# Which share of Si replaced by Ge gives HfTi3Si4 (Pm) the wanted lattice parameter c

This search looks for the share of Si replaced by Ge at which the lattice parameter c of HfTi3Si4 (Pm) comes to 6.701 Å, within 0.002 Å, using MACE-MPA-0 in MACE. Only the settings 0, 6.25, 12.5 and 25 % are available for runs.

At 6.25 %, the first calculation yields 6.694 Å. To find the direction after a result below the target, we run at 25 % and obtain 6.727 Å. A straight line through the last two runs reaches the target at about 10.2 %. The nearest available setting is 12.5 %, which gives 6.705 Å. The search ends without a match. 6.25 % and 12.5 % are adjacent settings whose results enclose the target of 6.701 Å, but neither lies within the tolerance. The best result comes from 12.5 %, which gives 6.705 Å. Interpolating linearly, the target corresponds to about 10.2 %.